At what share of I replaced by Cl does Cs2TeI6 (Fm-3m) reach a band gap of 2.14 eV, to within 0.07 eV? Calculations with PBEsol in CP2K can settle this. Before these calculations, the structures had been relaxed with a different method, r2SCAN. You can't pick an arbitrary value here. Runs are possible only at 0, 33.3, 50, 83.3 and 100 %.

The first run, at 33.3 %, gives 1.38 eV. Too low, but a single run doesn't show the trend. A second run at 0 % gives 1.17 eV. Wrong direction. Trying the other side, at 50 %, gives 1.61 eV. Right direction, not far enough yet. The run at 83.3 % gives 2.16 eV. That meets the target within the tolerance, and the search ends here. An interpolation between the runs puts exactly 2.14 eV near 82.1 %.

For reference, here are all the runs described above, in the order they were made:

| share replaced (%) | band gap (eV) |
|---|---|
| 33.3 | 1.38 |
| 0 | 1.17 |
| 50 | 1.61 |
| 83.3 | 2.16 |